Let's find which of 13 films with (100) faces reaches an ionisation energy of 6.12 eV, within 0.08 eV. The ionisation energy of each candidate comes from PBE in the unnamed plane-wave code, one at a time. The table below lists the band gap for every candidate, taken from earlier calculations.

```
candidate       crystal structure    film  band gap (eV)
BeCdSn2P4(100)                I-4  11.3 Å           0.87
BaLi2GeS4(100)              I-42m  16.7 Å           2.09
AlGa2P3(100)                 Imm2  11.7 Å           1.25
CaH2(100)                    Pnma  11.8 Å           3.15
KAlF4(100)                  I-4m2  11.0 Å           6.16
Al4GaP5(100)                 Imm2   7.8 Å           1.45
In2O3(100)                   C2/m  19.3 Å           0.87
TiS2(100)                  Pca2_1  12.2 Å           0.71
Mg4Zn3O7(100)                C2/m   9.5 Å           1.55
Cu2GeSe3(100)                Imm2   4.0 Å           0.61
Na3BiO4(100)                I-42m  13.1 Å           0.72
LaHS(100)                  P4/nmm  16.3 Å           0.52
Ga3As2P(100)                I-4m2   6.0 Å           0.34
```

So for films with (100) faces, the earlier results suggest a rule: when the band gap is larger, the ionisation energy is mostly higher too. We use that to pick candidates.

Let's begin with BeCdSn2P4(100). Its ionisation energy is 4.88 eV.

Since that's too low, we look for a larger band gap. For BaLi2GeS4(100) the band gap is 2.09 eV, and the result is 6.12 eV.

That meets the target of 6.12 eV within the tolerance, so this crystal is the answer. The search took two runs.